Calculations with r2SCAN, performed in VASP, are used to locate the pressure at which TiTa2NbN4 (P2/m) has a volume per atom of 10.34 Å³, within 0.01 Å³. Calculations are available only at the following settings: 0, 1.5, 3 and 6 GPa.

The first run, at 1.5 GPa, gives 10.39 Å³. It is well established that pressure lowers the volume per atom. As the current result was too high, the setting 6 GPa was the sensible next choice, and it returned 10.25 Å³.

A straight line through the previous two results meets the target at approximately 3.1 GPa. Running at the nearest available setting, 3 GPa, gives 10.34 Å³. With this result inside the tolerance, the search is complete after three runs.